### Which strain along [100] under uniaxial stress gives the wanted volume per atom for AlInAsP (Pmm2)

I want the strain along [100] under uniaxial stress at which the volume per atom of AlInAsP (Pmm2) reaches 24.123 Å³, within 0.020 Å³. I calculate it with PET-OMAD-S in UPET 0.3.1. The available settings are -2, -1, 0, +1 and +2 %, and nothing in between.

Starting point 0 %. Result: 24.028 Å³.

I need to correct a value that is too low. Given that stretching a crystal usually gives it more volume, the setting to try is +1 %. It yields 24.128 Å³. This is close enough to 24.123 Å³. The search ends after two runs.